The goal is a crystal with a band gap of 3.9 eV, within 0.2 eV, from among 12 crystals that contain germanium. Each candidate is computed separately using PBE in ABINIT.

Earlier calculations give the volume per atom for every candidate. The values are as follows.

| candidate | volume per atom (Å³) |
|---|---|
| ZrHfGe2O8 (I-4) | 10.6 |
| Si2Ge (P3m1) | 21.4 |
| GeSn3O8 (Immm) | 11.8 |
| Si3Ge5 (P-43m) | 22.4 |
| Zr2SiGeO8 (Cmm2) | 10.9 |
| Si3Ge3N8 (R3) | 10.7 |
| GeSn (zinc blende) | 30.1 |
| Ge2SnO6 (C222) | 18.6 |
| GeSb (rock salt) | 24.7 |
| CaGe2 (CdI2 type) | 23.6 |
| RbKAl2Ge2O8 (P3) | 16.3 |
| MgGeN2 (Pna2_1) | 12.1 |

Earlier results for crystals that contain germanium show that those with a larger volume per atom mostly have a smaller band gap. This guides the choice. For the first candidate, Si3Ge5, the calculated band gap is 0.3 eV. Since the value is too low, the search moves to a smaller volume per atom. ZrHfGe2O8, with 10.6 Å³, gives 4.0 eV. The result matches the target of 3.9 eV within the tolerance. This crystal is the one looked for.